Which crystal should we pick? The candidates are 10 crystals of three elements. The goal is a mean nearest-neighbour distance of 2.8692 Å, within 0.0200 Å. We compute the mean nearest-neighbour distance of each candidate separately, with r2SCAN in VASP.

We already know the mean atomic mass for every candidate. Here it is:

\begin{tabular}{lrr}
\hline
candidate & structure & mean atomic mass (u) \\
\hline
CaY2Se4 & P2/m & 76.3 \\
Ag3PS3 & R3c & 64.4 \\
CrMoO6 & P4/mmm & 30.5 \\
HfTi3O8 & Pm & 37.5 \\
Nb4Al3C6 & P6\_3/mmc & 40.4 \\
Co2RuSi6 & P-3m1 & 43.0 \\
YAl3O6 & R3 & 26.6 \\
Y4S3O3 & P2/m & 50.0 \\
AlBN2 & R-3m & 16.5 \\
Zr3HfO8 & P1 & 48.3 \\
\hline
\end{tabular}

For crystals of three elements, past results show a trend. When the mean atomic mass is higher, the mean nearest-neighbour distance is mostly larger as well. We let this guide the search. We begin with Ag3PS3. Its calculated mean nearest-neighbour distance is 2.2668 Å. To bring the value up, the next candidate has a higher mean atomic mass: CaY2Se4 (76.3 u). The result is 2.8611 Å. This crystal meets the target, 2.8692 Å, and we stop after two runs.